Finding the strain along [0001] under uniaxial stress at which TiTa2C3 (P-3m1) reaches the wanted transverse strain

This report tracks a search for the strain along [0001] under uniaxial stress that brings the transverse strain of TiTa2C3 (P-3m1) to -0.4 % within 0.1 %, using PET-OMAD-S in UPET. The available settings are limited to -3, -1.5, +1.5 and +3 %.

The first result, at +3 %, is -0.8 %. So far the result is too low, and a crystal that is stretched in one direction usually shrinks across it. The search therefore moves to +1.5 %, giving -0.4 %. That lies within tolerance of the target of -0.4 %. The search ends after two runs.